**Tuning the minimum direct gap of BP (zinc blende) through the strain along [111] under uniaxial stress**

The goal is to find the strain along [111] under uniaxial stress at which the minimum direct gap of BP (zinc blende) comes to 4.34 eV, give or take 0.03 eV. The tool for this is G0W0@PBE, run in VASP 6.6.1. The atomic positions and cells come from an earlier relaxation with PBEsol. The calculations could be run only at -4.5, -3, -1.5 and 0 %.

The first run, at -4.5 %, gives 3.77 eV. Starting at one end of the range gave a value below the target. The search can now only go in one direction. It continues with -3 %. The result there is 3.96 eV. The last two runs define a straight line. It hits the target at roughly 0.0 %. At 0 %, the nearest setting, the value is 4.33 eV. That counts as a match for 4.34 eV. The search stops after three runs.

The table that follows sums up the runs, from first to last.

| strain (%) | minimum direct gap (eV) |
|---|---|
| -4.5 | 3.77 |
| -3 | 3.96 |
| 0 | 4.33 |